Strain along [11-20] under uniaxial stress as a control of the mean nearest-neighbour distance in MgZnSi2O6 (R3)

This section locates, by r2SCAN calculations in the unnamed plane-wave code, the strain along [11-20] under uniaxial stress for which the mean nearest-neighbour distance of MgZnSi2O6 (R3) equals 1.8113 Å within 0.0009 Å. Calculations are available only at -3.6, -2.4, -1.2 and 0 %.

A first run at -2.4 % returns 1.7982 Å.

It is known that stretching a crystal usually moves its atoms apart. As the result was too low, the search moved to 0 % and obtained 1.8108 Å.

The result meets the target of 1.8113 Å within the tolerance, ending the search after two runs.